**HfSe2 (CdI2 type): steering its volume per atom with the strain along [1-100] under uniaxial stress**

Which strain along [1-100] under uniaxial stress brings the volume per atom of HfSe2 (CdI2 type) to 24.388 Å³, give or take 0.020 Å³? Runs with vdW-DF3-opt1 in Quantum ESPRESSO settle it. The available runs cover -1.6, -0.8, 0, +0.8 and +1.6 % and nothing in between.

The search opens at 0 %, where the result is 24.503 Å³.

So far the result is too high, and stretching a crystal usually gives it more volume. That points the search toward −0.8 %, where the value becomes 24.375 Å³.

With the target reached within the tolerance, no further runs are needed. In total the search took two runs.

Exactly 24.388 Å³ would lie at about −0.719 %, judging by interpolation between the runs.